**Finding the pressure that gives Co2NiSi6 (P-3m1) a target lattice parameter a**

I wanted to find the pressure at which the lattice parameter a of Co2NiSi6 (P-3m1) reaches 3.69 Å, within 0.01 Å, using PBEsol calculations in Quantum ESPRESSO. Only the settings 0, 4, 8, 12 and 16 GPa are open to me for calculations.

At 8 GPa, the first result was 3.71 Å. The last value was too high. Because pressure usually shortens the lattice parameters, I chose 12 GPa for the next run, and it gave 3.69 Å. The result lies within the tolerance of the target, so no further runs are needed.